For BP (zinc blende), the pressure giving a Debye temperature of 1096.48 K within 3.00 K is searched for, using PBEsol as implemented in Quantum ESPRESSO 7.5. The settings considered here are restricted to 0, 5, 10 and 20 GPa.

Starting at 20 GPa, the calculation gives 1119.65 K.

Since the result at the outermost setting already exceeded the target, only settings on one side were left. The calculation was then repeated with 10 GPa, which gave 1096.39 K.

With this value, the target of 1096.48 K is met within the tolerance, so the search was ended after two runs.